## Screening crystals of space group R3 by minimum direct gap

Question: which of 10 crystals of space group R3 has a minimum direct gap of 5.4 eV, within 0.1 eV? The minimum direct gap is calculated with revPBE in SIESTA, one candidate at a time. Before these calculations, each structure was relaxed with PBEsol. Each candidate's mean atomic mass, known in advance, is given below.

| candidate | mean atomic mass (u) |
|---|---|
| Hf3Si3N8 | 52 |
| Zr3Si3N8 | 34 |
| Si3Ge3N8 | 30 |
| TaNbH2O6 | 37 |
| YAl3O6 | 27 |
| Al3BiO6 | 39 |
| Li2TaNbO6 | 38 |
| Al3InO6 | 29 |
| Na2TaNbO6 | 42 |
| ScAl3O6 | 22 |

Earlier results for crystals of space group R3 show that those with a higher mean atomic mass mostly have a smaller minimum direct gap. This guides the choice.

The first candidate is Si3Ge3N8. Its minimum direct gap comes out as 3.3 eV. The value falls short of the target, so the choice moves to a lower mean atomic mass. YAl3O6 (27 u) gives 5.1 eV. The result is below the target. A lower mean atomic mass is needed, so ScAl3O6 (22 u) comes next and gives 5.4 eV. That is the crystal we were looking for, found after three runs.